Out of 9 crystals with the zinc-blende structure, which one has an effective electron mass of 0.359 mₑ (within 0.010 mₑ)? To find out, we calculated the effective electron mass for the candidates one after the other, using PBE+D4 in VASP 6.6.1.

Earlier calculations give us the minimum direct gap of each candidate, listed in the following table.

<table>
<tr><th>candidate</th><th>minimum direct gap (eV)</th></tr>
<tr><td>BeTe</td><td>3.6</td></tr>
<tr><td>ZnTe</td><td>1.3</td></tr>
<tr><td>CdTe</td><td>0.7</td></tr>
<tr><td>AlP</td><td>3.4</td></tr>
<tr><td>InP</td><td>0.6</td></tr>
<tr><td>BP</td><td>3.4</td></tr>
<tr><td>BAs</td><td>3.3</td></tr>
<tr><td>BeS</td><td>5.6</td></tr>
<tr><td>AlAs</td><td>2.0</td></tr>
</table>

Previous results for crystals with the zinc-blende structure suggest that the minimum direct gap and the effective electron mass tend to rise together: a larger minimum direct gap mostly means a larger effective electron mass. We let this guide our choice.

We started with CdTe, which gives 0.061 mₑ. The value is below the target, so we picked AlP, which has a larger minimum direct gap (3.4 eV). Its result is 0.322 mₑ. Drawing a straight line through the two latest results, we expect the target near a minimum direct gap of 3.8 eV. The closest remaining candidate is BeTe at 3.6 eV, which gives 0.354 mₑ. Since this is within the tolerance of the target, we can stop here.